## Choosing the strain along [010] under uniaxial stress at which BaCSNCl (P2_1/m) attains a required minimum direct gap

We want the strain along [010] under uniaxial stress at which BaCSNCl (P2_1/m) has a minimum direct gap of 4.243 eV, within 0.006 eV. To find it, runs are made with PBE+D3(BJ) in Quantum ESPRESSO 7.5. All structures had first been relaxed with PBE, and the calculations were then done on them. Only the settings -1.5, 0, +1.5 and +3 % are available for calculation.

A first calculation at 0 % yields 4.208 eV. The value is too low. A single run cannot tell us in which direction to move, so we try +1.5 % next, which gives 4.246 eV. The value lies inside the tolerance, so the search finishes with two runs. To reach 4.243 eV exactly, interpolation between the runs suggests a setting of about +1.38 %.